The question addressed is at which biaxial strain in the (001) plane the volume per atom of Cs2PtI6 (Fm-3m) reaches 43.49 Å³, within 0.10 Å³. This is answered by r2SCAN calculations in VASP. For this question, results can be obtained at -2.4, -1.2, 0, +1.2 and +2.4 % only.

A first run was made at +2.4 %, giving 43.94 Å³.

The result so far is too high. Given that stretching a crystal usually gives it more volume, the appropriate next setting is +1.2 %, and the value obtained with it is 43.50 Å³. The tolerance is met, so the search is ended here.